The task was to identify which of 9 crystals that contain nitrogen has a minimum direct gap of 2.46 eV within 0.10 eV. The minimum direct gap was computed successively for individual candidates with mBJ in VASP. These calculations were performed on structures relaxed earlier with PBE. The candidates and their previously known mean atomic mass are as follows.

| candidate | structure | mean atomic mass (u) |
|---|---|---|
| Li16Nb2N8O | R-3 | 15.74 |
| Ga3In2N5 | R3m | 50.88 |
| YGa3N4 | Cm | 44.26 |
| Ge2SiN4 | Cc | 32.77 |
| YSc2InN4 | R3m | 43.71 |
| YAl2In2N5 | Cm | 44.25 |
| SiGeN2O | Cm | 28.95 |
| Y2ScInN4 | I4/mmm | 49.20 |
| AlGaInN3 | Cm | 42.26 |

The choice of candidates was guided by earlier results for crystals that contain nitrogen, in which a higher mean atomic mass mostly goes with a smaller minimum direct gap.

We began with SiGeN2O, for which the minimum direct gap is 4.81 eV.

The value lies above the target. The next candidate, Ga3In2N5, has a higher mean atomic mass of 50.88 u and gives 1.26 eV.

Linear estimation from the two most recent results points to a mean atomic mass of about 43.47 u. Among the remaining crystals, YSc2InN4, with 43.71 u, is closest and gave 2.43 eV.

As this value matches the target within the tolerance, the search ends with this crystal, after three runs in total.